## Finding a suitable formation energy among crystals of space group Cmmm

Here the question is which of 9 crystals of space group Cmmm reaches a formation energy of -0.9666 eV/atom, within 0.1000 eV/atom. The candidates are calculated with r2SCAN in GPAW, one at a time. For each candidate we already know the mean atomic mass, as the following table shows.

```
candidate    mean atomic mass (u)
La2ScTaO7                    56.0
Al4CoPtIr2                   93.3
K2PbPBr                      79.3
InAg2Sn                     112.3
NbW3                        161.1
Rb2Pt3Se2S2                 108.7
YTaO4                        55.6
Ta3WO8                       71.2
Cu2SnSb                      91.9
```

In earlier results for crystals of space group Cmmm, the mean atomic mass and the formation energy have mostly risen together, so that a higher mean atomic mass usually means a higher formation energy. We follow this pattern when choosing the next candidate.

We begin with La2ScTaO7. Its formation energy comes out as -3.4202 eV/atom. That is too low, so the next candidate should have a higher mean atomic mass: Rb2Pt3Se2S2, at 108.7 u. It gives -0.8354 eV/atom. Too high. Al4CoPtIr2, with a lower mean atomic mass of 93.3 u, comes next. It yields -0.9032 eV/atom. With this result the search ends: this crystal is the one that was looked for.